The aim here is to find the thickness of a film with (11-20) faces at which the band gap of Cd2PI (P3m1) reaches 1.54 eV, within 0.06 eV. This is done with calculations using PBEsol in VASP. No settings other than 4.3, 6.5, 8.7 and 10.9 Å can be used in the calculations.

At 10.9 Å, the first calculation gives 0.98 eV.
Since the first result was too low and it came from the setting at the very end of the range, the search had to move in the only direction left. This led to 8.7 Å, which gave 1.34 eV.
Since the last step was in the right direction but too small, the next run is made at 6.5 Å. The value there is 1.54 eV.
Since this lies within the tolerance, no further runs are needed.